# Identifying which of the crystals that contain oxygen meets a set Debye temperature

This search looked for a crystal among 8 crystals that contain oxygen whose Debye temperature was 474 K to within 10 K. Each candidate was calculated separately with PET-MAD-S 1.6 in UPET 0.3.1. The table below gives the known mean atomic mass of each candidate.

| candidate | mean atomic mass (u) |
|---|---|
| Hf2SiGeO8 (C2/m) | 49 |
| MgO (rock salt) | 20 |
| Ba2AuClO2 (R-3m) | 90 |
| BaSrHf2O6 (P4/mmm) | 68 |
| Mg2VBO6 (R3) | 21 |
| V2GaInO8 (P-1) | 35 |
| Ir2RuWO8 (Cmm2) | 66 |
| NbWO4 (I-4m2) | 57 |

Candidates were picked using a trend seen in earlier results for crystals that contain oxygen, where those with a higher mean atomic mass mostly showed a lower Debye temperature.

Starting with Ba2AuClO2, the result was 172 K. The value was too low. The search moved to a lower mean atomic mass with NbWO4 (57 u), which gave 474 K. NbWO4 met the target with 474 K, after two runs.